**Matching a prescribed minimum optical phonon frequency within a set of crystals with the Heusler structure**

This section seeks, among 9 crystals with the Heusler structure, one whose minimum optical phonon frequency is 87.2 cm⁻¹ within 4.0 cm⁻¹. Each candidate is calculated in turn with MACE-MPA-0 in MACE 0.3.16.

From earlier calculations, the mean nearest-neighbour distance is available for every candidate. These values appear in the table that follows.

| candidate | mean nearest-neighbour distance (Å) |
|---|---|
| LiGa2Pt | 2.665 |
| Zn2AgAu | 2.753 |
| LiGa2Ni | 2.559 |
| NbAlOs2 | 2.692 |
| LiCo2Sn | 2.581 |
| NbAlMo2 | 2.764 |
| LiAl2Ni | 2.539 |
| NiAg2Sn | 2.818 |
| LiGa2Pd | 2.677 |

The choice of the next candidate draws on earlier results for crystals with the Heusler structure: there, a larger mean nearest-neighbour distance mostly accompanies a lower minimum optical phonon frequency.

1. With NiAg2Sn as the first candidate, the result is 75.3 cm⁻¹.
2. The result is too low, so the next candidate should have a smaller mean nearest-neighbour distance: Zn2AgAu, at 2.753 Å, which gives 84.6 cm⁻¹.

Here the tolerance is met, and this crystal is the one that was looked for.